### Biaxial strain in the (110) plane as a means to set the density of PtRh (P4/mmm)

This search seeks the biaxial strain in the (110) plane at which the density of PtRh (P4/mmm) equals 16.499 g/cm³ within 0.010 g/cm³, computed with CHGNet 0.3.0 in the chgnet package. The accessible settings are restricted to -1.6, -0.8, 0, +0.8 and +1.6 %.

Starting at 0 % gives 16.558 g/cm³. With the value too high, the next step follows from physics: stretching a crystal usually lowers its density. Hence +1.6 %, giving 16.432 g/cm³. From a straight line through the last two points, the target lies near +0.75 %. The run at +0.8 %, closest to it, yields 16.496 g/cm³. This is within tolerance of the target, and no further runs are needed.